### Adjusting the biaxial strain in the (001) plane to reach a required mean nearest-neighbour distance of Pd2As (Cmc2_1)

For Pd2As (Cmc2_1), the biaxial strain in the (001) plane is sought at which the mean nearest-neighbour distance comes to 2.517 Å (within 0.002 Å). Calculations with r2SCAN in VASP were used for this. Calculations can be carried out at -1.5, -0.75, 0, +0.75 and +1.5 % only.

The first run, at 0 %, gives 2.504 Å. The value is below the target. Since a single run does not show which way to go, a second one was made at −1.5 %, giving 2.532 Å. From a straight line through the two most recent results, the target should be met near −0.70 %. The run was made at −0.75 %, the nearest possible setting, giving 2.516 Å. With this, the tolerance is satisfied and the search was stopped.

The table below lists every run mentioned above, in the sequence in which the runs were made.

```json
[
  {"strain (%)": 0, "mean nearest-neighbour distance (Å)": 2.504},
  {"strain (%)": -1.5, "mean nearest-neighbour distance (Å)": 2.532},
  {"strain (%)": -0.75, "mean nearest-neighbour distance (Å)": 2.516}
]
```